## Strain along [010] under uniaxial stress required for a target volume per atom in NiCuO2 (Pmmm)

This search looks for the strain along [010] under uniaxial stress that gives NiCuO2 (Pmmm) a volume per atom of 10.117 Å³, with a tolerance of 0.005 Å³. All runs use PBEsol in the unnamed plane-wave code. Runs are available only at -1, -0.5, 0, +0.5 and +1 %.

The first run, at 0 %, gives 10.095 Å³.

It is known that stretching a crystal usually gives it more volume. The value so far being too low, +0.5 % was chosen next and gave 10.120 Å³.

The value is close enough to the target, so no further run is needed. The search took two runs.